### Adjusting pressure to reach a set density for HgCdSe2 (P3m1)

Search over the pressure for HgCdSe2 (P3m1), target density 6.959 g/cm³, tolerance 0.030 g/cm³. Method PBE, program GPAW 26.7.0. Only the following settings are open for runs: 0, 1, 2, 3 and 4 GPa.

At 0 GPa the first run gives 6.468 g/cm³.

Value too low at this point. Because pressure raises the density, the correction points toward 1 GPa. Run at 1 GPa: 6.610 g/cm³.

A linear estimate gives about 3.5 GPa. Run at 3 GPa, nearest possible: 6.864 g/cm³.

A straight line through the last two runs reaches the target at about 3.7 GPa. Nearest available setting 4 GPa: 6.979 g/cm³.

That meets the target 6.959 g/cm³ within tolerance. Search stopped after four runs.